## Search over the share of Cu replaced by Al for a target density of Cu (fcc)

The question addressed here was at which share of Cu replaced by Al the density of Cu (fcc) would equal 5.8 g/cm³ to within 0.3 g/cm³. It was answered with PBEsol calculations in VASP 6.6.1. The grid of settings comprised 0, 25, 50, 75 and 100 % only.

The first run, at 0 %, gave 9.3 g/cm³. The starting run was made at the end of the available range, and its value was too high. Only settings on one side were left, and 50 % was tried next. It gave 5.8 g/cm³. The value was within the tolerance, and the search was complete after two runs.